The task is to find the strain along [100] under uniaxial stress that gives ScNbH2 (Pmmm) a maximum zone-centre phonon frequency without LO shift of 1406 cm⁻¹. The result may differ from the target by 1 cm⁻¹. Each run uses PBE in VASP 6.6.1. Calculations are available only at 0, +0.8, +1.6 and +2.4 %.

The search starts at +1.6 %. The result is 1389 cm⁻¹.

This is too low. With one run, the right direction is unknown. The second run uses 0 %. Its result is 1406 cm⁻¹. That meets the target of 1406 cm⁻¹. No further runs are needed.